**Finding the biaxial strain in the (001) plane at which SiO2 (rutile) reaches a wanted band gap**

At which biaxial strain in the (001) plane does the band gap of SiO2 (rutile) reach 5.28 eV, within 0.02 eV? We answer this with PBE calculations in FLEUR. The crystal structures were relaxed beforehand with PBEsol. Runs can be performed at 0, +0.75, +1.5 and +2.25 %, but not at any intermediate setting.

We start at 0 %, which gives 5.39 eV. The first run used an end setting of the range and gave a value that is too high, so only settings on one side remain. We therefore continue with +0.75 %, which gives 5.27 eV.

That result meets the target of 5.28 eV within the tolerance, and we stop after two runs. By interpolation, the setting for exactly 5.28 eV is close to +0.687 %.